## Finding the thickness of a film with (110) faces at which ZnBeTe2 (I-42d) reaches a target ionisation energy

Using VASP with TM, we search for the thickness of a film with (110) faces that gives ZnBeTe2 (I-42d) an ionisation energy of 5.332 eV, accepting any result within 0.020 eV of this value. All calculations start from crystal structures that had been relaxed beforehand with HSE06. Within the present set of calculations, the setting can take only the values 4.1, 6.2, 8.3 and 10.3 Å, and values in between are not accessible.

The first run, at 10.3 Å, gives 5.298 eV. The extreme setting used in the first run produced a value that was too low, which leaves only one side of the range open. The run with 6.2 Å follows and gives 5.439 eV.

The target is enclosed by the values at 6.2 Å and 10.3 Å. A run at the intermediate setting 8.3 Å gives 5.345 eV. The target of 5.332 eV is thus met within the tolerance, which concludes the search.